# Finding a crystal with a given ionisation energy among films with (110) faces

This search looks among 10 films with (110) faces for an ionisation energy of 6.169 eV within 0.070 eV. Candidates are taken one by one, and each is calculated with vdW-DF-cx in SIESTA 5.4.2. The crystal structures used here had been relaxed beforehand with PBE. Earlier calculations provide the band gap of all candidates, listed here.

```
candidate     crystal structure                     film  band gap (eV)
HfGeTe4(110)             Cmc2_1                   11.5 Å           0.50
B3P2N(110)                    –   10 Å, N at the surface           0.73
Na2HgO2(110)             I4/mmm                    9.8 Å           1.87
BP(110)                       –   10 Å, P at the surface           0.52
Li2Te(110)         antifluorite                   11.5 Å           2.97
AgPS3(110)                 C2/m                    5.7 Å           1.59
Al2O3(110)                 C2/m                   11.4 Å           3.18
B3AsP2(110)                   –  10 Å, As at the surface           0.63
Y2Si2O7(110)               C2/m                   16.3 Å           4.33
SiGeO4(110)              C222_1                    5.1 Å           4.24
```

Among films with (110) faces, a larger band gap has mostly gone with a higher ionisation energy in earlier results. This guides which candidate to try next.

The search begins with Li2Te(110), for which the ionisation energy is 5.074 eV. Since the result is below the target, the next candidate should have a larger band gap. We choose Y2Si2O7(110) (4.33 eV), which gives 6.203 eV. The result is within the tolerance, so this is the crystal we were looking for.